The minimum direct gap of NaNbO3 (R3c) depends on the strain along [0001] under uniaxial stress. We look for the setting that gives 5.095 eV, within 0.007 eV. Each run uses GLLB-SC in GPAW. All structures are first relaxed with PBE. Only then do we compute the values. We restrict the search to the settings we can compute, which are -1.5, -0.75, 0, +0.75 and +1.5 %.

Run one uses +0.75 % and yields 5.174 eV.

The result lies too high. A single run cannot show the trend. We test +1.5 % and get 5.206 eV.

A straight line through the last two runs reaches the target at about -1.10 %. The nearest available setting is -0.75 %. It gives 5.100 eV.

We are within the tolerance now, and the search stops after three runs.